## Crystals of four elements: search by maximum zone-centre phonon frequency without LO shift

Which of the 13 crystals of four elements has a maximum zone-centre phonon frequency without LO shift of 343 cm⁻¹, to within 30 cm⁻¹? Calculations with PBEsol in the unnamed code answer this, taking one candidate at a time.

Values of volume per atom for the candidates, from earlier calculations:

| candidate | structure | volume per atom (Å³) |
|---|---|---|
| Al3CuP2Se2 | P-4m2 | 20.856 |
| MgAg2SnSe4 | I-42m | 26.754 |
| Ca2ZrGeO6 | Amm2 | 12.761 |
| Zr3Al3Ag2Pd | P-62m | 17.952 |
| Y3Sc2AlN6 | C2/m | 12.390 |
| CrW3C2N2 | Fmm2 | 9.667 |
| Mg2Zn2HgSe5 | I-4m2 | 25.068 |
| HfZn4SiO8 | I-4 | 12.357 |
| HfSi4GeN8 | Pm | 11.696 |
| LaIn2SbO6 | R32 | 13.727 |
| CoCu2Au3Sn6 | P-3m1 | 19.957 |
| Ca2H3NO6 | P-62m | 9.511 |
| TaWMo2P4 | Pmm2 | 14.485 |

Rule from earlier results, limited to crystals of four elements: a larger volume per atom mostly goes with a lower maximum zone-centre phonon frequency without LO shift. This rule guides the choice. The first run, on LaIn2SbO6, yields 617 cm⁻¹. Too high. Next: TaWMo2P4, with a larger volume per atom (14.485 Å³). Result: 454 cm⁻¹. Since the value lies above the target, Zr3Al3Ag2Pd is chosen for its larger volume per atom of 17.952 Å³. It yields 336 cm⁻¹. The tolerance is met, and this crystal is the one looked for. The search took three runs.